**Choosing the strain along [1-100] under uniaxial stress that gives MgZnO2 (P-6m2) its target maximum zone-centre phonon frequency without LO shift**

We seek the strain along [1-100] under uniaxial stress at which MgZnO2 (P-6m2) has a maximum zone-centre phonon frequency without LO shift of 507.1 cm⁻¹ (tolerance 1.0 cm⁻¹). The maximum zone-centre phonon frequency without LO shift is calculated with PBEsol, using Quantum ESPRESSO 7.5. Only -2, -1, 0, +1 and +2 % may be used as settings for the runs.

We start at -1 % and obtain 514.5 cm⁻¹. The result is too high. To find the direction a second run is needed: at +1 % it gives 504.1 cm⁻¹. A straight line through the two latest results meets the target near +0.4 %, so the next run is at 0 %: 506.5 cm⁻¹. That is close enough to the target, so we stop here.